At which strain along [111] under uniaxial stress does the minimum optical phonon frequency of Na2Te (antifluorite) reach 126.27 cm⁻¹, within 0.80 cm⁻¹? Calculations with PW91 in VASP 6.6.1 answer this. Only the values 0, +0.8, +1.6 and +2.4 % can be sampled in the calculations.

We start at 0 %. The result is 132.94 cm⁻¹.

Run one used the outermost setting, and the value came out too high. The remaining settings are all on one side. The search moved to +1.6 %. This run gave 124.83 cm⁻¹.

The target lies between the results at 0 % and +1.6 %. The next run is at +0.8 %, between the two. It gives 128.85 cm⁻¹.

The results for +0.8 % and +1.6 % lie on either side of the target of 126.27 cm⁻¹. These settings are neighbours. Neither is within the tolerance, so no setting fits. The nearest result is 124.83 cm⁻¹, from +1.6 %. Between the two, a straight line reaches the target at about +1.31 %.